At which biaxial strain in the (010) plane does the strain normal to the plane of NaLi2F3 (P2/m) come to 0.68 %, within 0.07 %? Calculations with PBEsol in VASP answer the question. For this question, the data set offers runs at -1, -0.5, +0.5 and +1 % and nowhere else.

At -0.5 %, the first calculation yields 0.33 %. The current value is too low, and a crystal that is stretched in a plane usually gets thinner across it. The search therefore continues with -1 %, where it finds 0.68 %. That matches the target of 0.68 % within the tolerance, and the search ends after two runs.